Searching among crystals that contain yttrium for a particular elastic constant C12

Which of 16 crystals that contain yttrium has an elastic constant C12 of 57.35 GPa, within 3.00 GPa? I calculated the elastic constant C12 with PET-OMat-S+D3(BJ) in UPET 0.3.1, one candidate at a time. The table below lists the mean nearest-neighbour distance for every candidate, taken from earlier calculations.

```
candidate   structure  mean nearest-neighbour distance (Å)
YInN2        I4_1/amd                               2.3140
Y2Sc3In2N7        R3m                               2.2995
YInN2           P-4m2                               2.2133
YAgTeSe           R3m                               2.8920
YAlGa2N4          I-4                               1.9700
Y2Sc2InN5         R3m                               2.3199
Y2In3N5          R-3m                               2.3716
Y2SeS2          P-3m1                               2.6042
YSc2N3          P-3m1                               2.2905
Y2ScInN4          R3m                               2.3399
Y2Sc3N5          R-3m                               2.3011
YInN2            R-3m                               2.3775
Y4AlGaN6           R3                               2.0501
Y2GaN3             R3                               2.0936
YScN2           P-4m2                               2.1579
Y2MgS4         spinel                               2.5400
```

Earlier results for crystals that contain yttrium show that those with a larger mean nearest-neighbour distance mostly have a lower elastic constant C12, and I used this to guide my choice.

I started with Y4AlGaN6, which gives 123.38 GPa. The result is above the target, so I picked Y2SeS2, whose mean nearest-neighbour distance is larger at 2.6042 Å. It gives 27.62 GPa. A linear estimate points to a mean nearest-neighbour distance of roughly 2.4322 Å. Among the remaining crystals, YInN2 (R-3m) is closest at 2.3775 Å, and its result is 102.52 GPa. The linear estimate from the last two results is a mean nearest-neighbour distance of about 2.5142 Å. Y2MgS4, with 2.5400 Å, is nearest among those left and gives 55.99 GPa. That value is what I was looking for, so the search ends with this crystal.